The question is which of 9 films that contain oxygen has an electron affinity equal to 2.9 eV to within 0.2 eV. Candidates are calculated one after another with PBEsol, using Quantum ESPRESSO. Prior to these calculations, all structures were relaxed with PBE. The band gap of each candidate, known from earlier calculations, is listed below.

| candidate | crystal structure | film | band gap (eV) |
|---|---|---|---|
| Na2Nb2SeO5(10-11) | – | 9 Å, Se at the surface | 2.443 |
| ZnSnO3(10-11) | R-3 | 8.8 Å | 1.179 |
| AlNO4(100) | I-4 | 9.2 Å | 2.747 |
| Sr2SO(11-20) | R-3m | 4.0 Å | 2.378 |
| KAlMo2O8(10-10) | P-3m1 | 4.9 Å | 0.494 |
| SrZrO3(100) | Pnma | 11.8 Å | 3.576 |
| ZrHfTi2O8(100) | I-4m2 | 3.4 Å | 3.272 |
| Sr2ZrHfO6(001) | P2_1/c | 5.9 Å | 3.203 |
| RbAlO2(010) | Pna2_1 | 11.9 Å | 2.807 |

Selection rule, valid for films that contain oxygen: a larger band gap mostly indicates a smaller electron affinity, according to earlier results.

For KAlMo2O8(10-10), the first crystal calculated, the electron affinity comes out as 5.9 eV. Since the value exceeds the target, the search moves to a larger band gap. RbAlO2(010), at 2.807 eV, gives 1.8 eV. A straight line through the last two results puts the target at a band gap of about 2.186 eV. Of the remaining candidates, Sr2SO(11-20) (2.378 eV) comes nearest. It gives 1.9 eV. Below target. Selecting a smaller band gap: ZnSnO3(10-11), band gap 1.179 eV, result 5.7 eV. Search terminated without result. From the results so far and the search rule, the sought crystal should have a band gap between 1.179 eV and 2.378 eV. None of the untried candidates falls in this interval. Closest value obtained: 1.9 eV, for Sr2SO(11-20).